Finding the strain along [010] under uniaxial stress that gives Ge2N2O (Imm2) a chosen band gap

Using GPAW with HSE06@PBE, we search for the strain along [010] under uniaxial stress giving Ge2N2O (Imm2) a band gap of 3.580 eV, within 0.020 eV. The structures had been relaxed beforehand with PBE. Only the settings -3, -1.5, 0, +1.5 and +3 % are available for runs.

First, at -1.5 %: 3.911 eV. The value is above the target. With only one point, the direction is unclear, so we try +1.5 % and get 3.704 eV. The linear estimate from the last two runs is about +3.3 %. At +3 %, the nearest setting available, the result is 3.572 eV. The target of 3.580 eV is thus met within the tolerance after three runs.

Below is every run from this study, in chronological order.

```
strain (%)  band gap (eV)
-1.5                3.911
1.5                 3.704
3                   3.572
```